Among 10 crystals that contain nitrogen, you look for a band gap of 2.745 eV, with a tolerance of 0.100 eV. The calculations run one by one in GPAW 26.7.0 with PBEsol. Before these calculations, another method, PBE, relaxed the structures.

The mean atomic mass is known for all candidates and appears in the following table.

| candidate | structure | mean atomic mass (u) |
|---|---|---|
| Ta2Nb3CN4 | P3m1 | 70.87 |
| Y3Sc2InN6 | P3m1 | 46.29 |
| Si3GeSn2N8 | Pm | 36.17 |
| NaLiN2O6 | R-3 | 15.39 |
| SiGe5N8 | I-4 | 35.95 |
| Sr2TaInN4 | C2/m | 65.88 |
| NbWCN | P3m1 | 75.69 |
| Hf2TiCN2 | P-3m1 | 74.15 |
| Al2GaBN4 | Fmm2 | 23.82 |
| Y2ScAsN4 | Pmm2 | 44.21 |

For crystals that contain nitrogen, previous calculations show that mean atomic mass and band gap mostly move in opposite directions. A higher mean atomic mass thus points to a smaller band gap, and we choose accordingly.

1. The search begins with Y2ScAsN4. The calculation yields a band gap of 0.209 eV.
2. The value is too low. Next is NaLiN2O6, whose mean atomic mass of 15.39 u is lower, and the result is 2.963 eV.
3. A straight line through the last two results puts the target at a mean atomic mass of about 17.67 u. Of the candidates left, Al2GaBN4 comes nearest with 23.82 u, and it gives 2.745 eV.

That matches the target of 2.745 eV, and the search ends after three runs.